The task is to find the share of Ga replaced by Al that brings the band gap of Ga3In3AsP5 (Cm) to 1.143 eV, within 0.040 eV. Each run uses WC in GPAW 26.7.0. The geometries rest on a prior relaxation with PBE, a different method from the one used for the values. Only the settings 0, 33.3, 66.7, 83.3 and 100 % are available for this search.

The search begins at 83.3 %, which yields 0.981 eV. That falls short of the target. To learn which way to go, a second run at 33.3 % follows and returns 0.621 eV. The step went the wrong way, so the run at 100 %, on the other side, follows and gives 1.115 eV. With this result inside the tolerance, the search concludes after three runs.